### Pressure required for a target lattice parameter a of TaBe2 (cubic Laves)

The pressure is sought at which TaBe2 (cubic Laves) has a lattice parameter a of 6.3622 Å within 0.0080 Å. Each run is a PET-OMAD-S calculation in UPET 0.3.1. Calculations are available only at 0, 3, 6, 9 and 12 GPa.

The first run, at 0 GPa, gives 6.4806 Å. The current value is too high. It is known that pressure usually shortens the lattice parameters, so the search moves to 3 GPa and obtains 6.4382 Å. A linear estimate from the last two runs puts the target near 8.4 GPa. The closest setting available is 9 GPa, which gives 6.3616 Å. The result is within the tolerance, so the search stops here, after three runs.